The goal is a crystal with an elastic constant C12 of 100 GPa, within 4 GPa, from among 12 crystals that contain calcium. Each candidate is computed separately using MACE-MPA-0+D3(BJ) in MACE. The table lists the formation energy of each candidate, taken from earlier calculations.

```
candidate,formation energy (eV/atom)
CaZn3O4 (R-3m),-1.872
CaZrAl2O6 (P4/mmm),-3.148
Ba2Ca2BiPS (I4mm),-1.307
CaSn3Se4 (Pm-3m),-0.904
BaCaSb4O12 (P-31m),-2.167
BaCaTi2O6 (P4mm),-3.311
SrCaPCl (P4/mmm),-1.738
BaCaSn2O6 (P4/mmm),-2.408
CaZnO2 (R3m),-2.220
SrCaHf2O6 (P4/mmm),-3.549
Ca2ZrPbO6 (P4/mmm),-2.492
NaCaIn3P4 (P-43m),-0.287
```

Earlier results for crystals that contain calcium show that those with a higher formation energy mostly have a lower elastic constant C12. This guides the choice.

For the first candidate, CaSn3Se4, the calculated elastic constant C12 is 21 GPa. Since the value is too low, the search moves to a lower formation energy. Ca2ZrPbO6, with -2.492 eV/atom, gives 133 GPa. A straight line through the last two results puts the target at a formation energy of about -2.024 eV/atom. Of the remaining candidates, BaCaSb4O12 is nearest, with -2.167 eV/atom. It gives 101 GPa. This is the crystal sought. The search ends after three runs.